Problem: find the strain along [010] under uniaxial stress for which the calculated mean nearest-neighbour distance of CuPtAsS2 (Cmc2_1) lies within 0.0006 Å of 2.2976 Å. Method: PET-MAD-S 1.6, in UPET 0.3.1. Only the following settings are available for runs: -2.4, -1.2, 0, +1.2 and +2.4 %.

We begin at −1.2 % and obtain 2.2945 Å.
At this stage the value is too low. Physics helps with the next step: stretching a crystal usually moves its atoms apart. We therefore choose +1.2 %, which gives 2.3013 Å.
Drawing a straight line through the last two results, we expect the target near −0.1 %. We run at 0 %, the closest setting available, and obtain 2.2974 Å.
We have reached the target of 2.2976 Å within the tolerance, which ends the search.

Here is the full list of runs from this exercise, kept in the order of calculation.

| strain (%) | mean nearest-neighbour distance (Å) |
|---|---|
| −1.2 | 2.2945 |
| 1.2 | 2.3013 |
| 0 | 2.2974 |